Calculations with MACE-MPA-0+D3(BJ) in MACE 0.3.16 serve to determine the strain along [1-100] under uniaxial stress at which AlGa3O6 (R3) reaches a density of 5.77 g/cm³, within 0.01 g/cm³. Calculations can be carried out only at the following settings: -2.4, -1.2, 0, +1.2 and +2.4 %.

Starting at -2.4 %, the result is 5.88 g/cm³. Physically, stretching a crystal usually lowers its density. The value so far being too high, the next run uses -1.2 % and produces 5.85 g/cm³. The last two runs, joined by a straight line, put the target near +2.0 %. +2.4 % is the closest available setting and gives 5.77 g/cm³. The search is complete, since this value is within the tolerance.